A target volume per atom among crystals of space group Pm

Among 12 crystals of space group Pm, which one reaches a volume per atom of 18.7 Å³, within 0.5 Å³? We calculate the volume per atom with PBE+D3(BJ) in VASP 6.6.1, candidate by candidate.

The table gives the known mean atomic mass of each candidate:

```
candidate      mean atomic mass (u)
ZrSnTe2Se2                   103.85
ReMoSeS3                      76.22
TaW3Te2Se6                   121.79
VWMo2Te8                     120.62
ZrTeSe                        99.27
NbMoS4                        52.85
Bi2Sb6Te6Se5S                117.05
BiSbTe2Se                    132.98
Re2W2Te3SeS4                 110.84
Ta2W2Se3S5                    93.90
Ti4SeS7                       41.24
Bi2Sb2Se5S                   108.84
```

We know something from earlier results. In crystals of space group Pm, the volume per atom is mostly larger when the mean atomic mass is higher. The search uses this.

1. We calculate BiSbTe2Se first. Its volume per atom is 30.6 Å³.
2. The result is too high. NbMoS4 has a lower mean atomic mass, namely 52.85 u. It comes out at 17.6 Å³.
3. We are below the target. We pick a crystal with a higher mean atomic mass. That is ReMoSeS3, with 76.22 u, and it gives 17.6 Å³.
4. The result is too low. Ta2W2Se3S5 has a higher mean atomic mass, namely 93.90 u. It comes out at 19.0 Å³.

This crystal is the one sought. The search took four runs.